This search covers 14 crystals that contain tungsten. The goal is a formation energy of -2.0717 eV/atom within 0.0300 eV/atom, and we calculate candidates one at a time using PBE+D3(BJ) in VASP. Below is the mean nearest-neighbour distance of each candidate, as found in earlier calculations.

| candidate | mean nearest-neighbour distance (Å) |
|---|---|
| TaReW2S8 (P-6m2) | 2.42 |
| NbWMo2Se5S3 (Pm) | 2.46 |
| Nb2W2SeS7 (P3m1) | 2.45 |
| WTeS (P-6m2) | 2.57 |
| TiWMo2Te8 (Pm) | 2.73 |
| WMoTeSe2S (Pm) | 2.52 |
| NbWSe2S2 (Cm) | 2.46 |
| TaWO4 (P-6m2) | 2.07 |
| TaWMo2Se8 (Pmm2) | 2.54 |
| TiNbW2Se4S4 (P-6m2) | 2.49 |
| Ti2W2SeS7 (Cm) | 2.41 |
| TaW2MoS8 (P3m1) | 2.42 |
| TaWTe2Se2 (P-6m2) | 2.67 |
| NbW3SeS7 (P3m1) | 2.43 |

For crystals that contain tungsten, earlier calculations suggest that the mean nearest-neighbour distance and the formation energy tend to rise together: a larger mean nearest-neighbour distance mostly means a higher formation energy. That guides which candidate to try.

First up is TaW2MoS8, with a formation energy of -1.0051 eV/atom. The value lies above the target, and TaWO4, whose mean nearest-neighbour distance of 2.07 Å is smaller, is tried next. The result is -2.0770 eV/atom. This crystal meets the requirement, which finishes the search after two runs.